Picking one of the crystals that contain indium by its mean nearest-neighbour distance

The question was which of 14 crystals that contain indium had a mean nearest-neighbour distance of 1.929 Å, within 0.040 Å. We calculated the mean nearest-neighbour distance one candidate at a time, with PBEsol in GPAW. The table below lists the known mean atomic mass of each candidate.

<table>
<tr><th>candidate</th><th>structure</th><th>mean atomic mass (u)</th></tr>
<tr><td>Sc3AlIn2N6</td><td>Cm</td><td>39.6</td></tr>
<tr><td>In8CdAu</td><td>C222</td><td>122.8</td></tr>
<tr><td>ZnIn2SnO6</td><td>P-6m2</td><td>51.0</td></tr>
<tr><td>In2Fe4Co</td><td>R-3m</td><td>73.1</td></tr>
<tr><td>Al3Ga4InAs8</td><td>R3m</td><td>67.1</td></tr>
<tr><td>Al2GaInO6</td><td>R3</td><td>33.5</td></tr>
<tr><td>MgInGe</td><td>half-Heusler</td><td>70.6</td></tr>
<tr><td>YInN2</td><td>P3m1</td><td>57.9</td></tr>
<tr><td>AlIn3</td><td>Cu3Au type</td><td>92.9</td></tr>
<tr><td>In3BN4</td><td>P3m1</td><td>51.4</td></tr>
<tr><td>Al2GaInSb4</td><td>Cm</td><td>90.7</td></tr>
<tr><td>AlGaIn4As6</td><td>P3m1</td><td>83.8</td></tr>
<tr><td>In2CdSe4</td><td>I-42m</td><td>94.0</td></tr>
<tr><td>InGeSbTe4</td><td>I-4m2</td><td>117.1</td></tr>
</table>

The choice followed earlier results for crystals that contain indium. In these, the mean nearest-neighbour distance was mostly larger where the mean atomic mass was higher.

1. In8CdAu was calculated first. The mean nearest-neighbour distance was 2.840 Å.
2. That was too high. So a crystal with a lower mean atomic mass came next: YInN2, with 57.9 u. It gave 2.188 Å.
3. Above the target. A crystal with a lower mean atomic mass was needed. We took Sc3AlIn2N6 (39.6 u), which gave 2.175 Å.
4. This was too high. We picked Al2GaInO6, with a lower mean atomic mass of 33.5 u. The result was 1.939 Å.

The crystal matched the target. We stopped here.